I want to find which of the 9 crystals that contain cadmium reaches a formation energy of -0.6421 eV/atom, within 0.0400 eV/atom. To answer this I calculate one candidate at a time with PBE in Quantum ESPRESSO. From earlier calculations I already have the mean nearest-neighbour distance of every candidate. They are listed here.

```
candidate	mean nearest-neighbour distance (Å)
Mg2ZnCdS4 (I-42m)	2.42
Zn2CdHgTe4 (P-42m)	2.74
MgZn3CdO5 (R3m)	2.01
CdNiO2 (Fd-3m)	2.20
BeCdO2 (P3m1)	1.79
Zn3Cd4Se7 (Imm2)	2.56
Cd2SeS (Cm)	2.60
MgCd4O5 (R3m)	2.15
MgZnCd2O4 (P3m1)	2.05
```

My choice follows a trend from earlier results for crystals that contain cadmium: a larger mean nearest-neighbour distance mostly means a higher formation energy.

First run: Zn2CdHgTe4, giving -0.3664 eV/atom. Since the result is above the target, I picked a crystal with a smaller mean nearest-neighbour distance: Zn3Cd4Se7, at 2.56 Å. It gives -0.6399 eV/atom. The result meets the target value -0.6421 eV/atom, so this is the crystal I was looking for.